Which of 11 crystals that contain calcium has a linear thermal expansion coefficient at 300 K of 15.9 ×10⁻⁶/K, within 0.3 ×10⁻⁶/K? We answer this one candidate at a time. Each calculation uses LDA in Quantum ESPRESSO 7.5. The table gives the bulk modulus for each candidate. These values come from earlier calculations.

```
candidate  structure  bulk modulus (GPa)
CaCl2       fluorite                  50
CaTe       rock salt                  45
CaO        rock salt                 129
SrCaS2        P4/mmm                  62
CaF2        fluorite                 102
SrCaO2        P4/mmm                 115
CaH2        fluorite                  50
Ca2SeS        P4/mmm                  62
CaTl       CsCl type                  43
CaS        rock salt                  68
CaSe       rock salt                  57
```

The choice rests on earlier results for crystals that contain calcium. There, a higher bulk modulus mostly comes with a smaller linear thermal expansion coefficient at 300 K. We start with CaO. The result is 10.6 ×10⁻⁶/K. The value falls short of the target. We pick a lower bulk modulus. CaF2 has 102 GPa and yields 15.8 ×10⁻⁶/K. The result meets 15.9 ×10⁻⁶/K. So this crystal is the answer.